Question: which strain along [1-100] under uniaxial stress gives InSbTe2Se (R3m) a transverse strain of 0.29 %, within 0.05 %? It is answered by runs with PET-OMat-S+D3(BJ) in UPET. Only the following settings are available: -1.5, -0.75, +0.75 and +1.5 %.

To begin, -1.5 % is tried, giving 0.51 %. Next step: +0.75 %, chosen because the value is too high and a crystal that is stretched in one direction usually shrinks across it. This run gives -0.30 %. A straight line through the last two runs reaches the target at about -0.89 %. The nearest available setting is -0.75 %, which gives 0.27 %. That result is close enough to the target of 0.29 %, and the search stops after three runs.